# Which of the crystals of space group P-6m2 that contain tin has the desired elastic constant C11?

Calculations with PET-MAD-S 1.6 in UPET are used to identify which of 10 crystals of space group P-6m2 that contain tin reaches an elastic constant C11 of 184.6 GPa, within 5.0 GPa. The candidates are treated one at a time. For each candidate, the volume per atom is already known from previous calculations:

```
candidate    volume per atom (Å³)
SnPbBi2                     39.97
KSn2AsBr2                   31.01
SnPbAs2                     30.28
SnPbP2                      27.48
Ti12GaIn2Sn                 17.53
La2SnS2N2                   20.46
Ag2SnBi                     23.58
Pt4GeSn                     16.19
MgSnSe2                     29.25
BaAlSn                      32.49
```

In crystals of space group P-6m2 that contain tin, as earlier calculations show, a larger volume per atom mostly coincides with a lower elastic constant C11. The search takes this tendency as its guide.

1. The first calculation, for SnPbAs2, yields 52.7 GPa.
2. Too low, then. Moving to a smaller volume per atom leads to Pt4GeSn (16.19 Å³), for which the calculation returns 213.4 GPa.
3. A linear estimate from the last two results gives a volume per atom of about 18.72 Å³. Ti12GaIn2Sn is nearest among those left. Its volume per atom is 17.53 Å³, and it gives 181.2 GPa.

This crystal fulfils the requirement, and no further candidates need to be examined.